Finding the biaxial strain in the (001) plane that gives GaSb (zinc blende) its target density

The question for GaSb (zinc blende) is at which biaxial strain in the (001) plane its density reaches 5.368 g/cm³, within 0.010 g/cm³. We answer it with optB86b-vdW calculations in VASP. For this study, runs are limited to -2, -1, 0, +1 and +2 %, with nothing in between.

Starting point: 0 %, which gives 5.428 g/cm³. So far the result is too high. We know that stretching a crystal usually lowers its density, so that points to +1 % as the next setting. It gives 5.372 g/cm³. That is inside the tolerance, so the search stops here after two runs.